This search looks for the pressure at which the density of SrHfCu2Sb4 (P4mm) comes to 7.970 g/cm³, within 0.030 g/cm³. Each run uses PW91 in VASP. Only the values 0, 2, 4 and 6 GPa can be sampled in the calculations.

A first run at 6 GPa yields 8.412 g/cm³.

The value is too high at this point. We moved to 2 GPa, since pressure raises the density. The new value is 7.975 g/cm³. This result lies close enough to the target of 7.970 g/cm³. The search stops after two runs.